On the share of Ge replaced by Si required for a given volume per atom of PdWGe (P-62m)

At what share of Ge replaced by Si does the volume per atom of PdWGe (P-62m) reach 14.4 Å³, to within 0.1 Å³? This question is addressed here by calculations with PBEsol in VASP 6.6.1. The set of settings at which calculations were possible is limited to 0, 33.3, 66.7 and 100 %.

At 100 %, the initial run yields 14.1 Å³. A value that is too low at an extreme setting leaves only one direction open. Accordingly, 33.3 % was examined next, and it gave 14.8 Å³. A straight line through the preceding two runs meets the target at approximately 71 %. Since 66.7 % is the nearest setting available, the calculation is made there, giving 14.4 Å³. This value meets the target of 14.4 Å³ within the tolerance, so no further runs are required.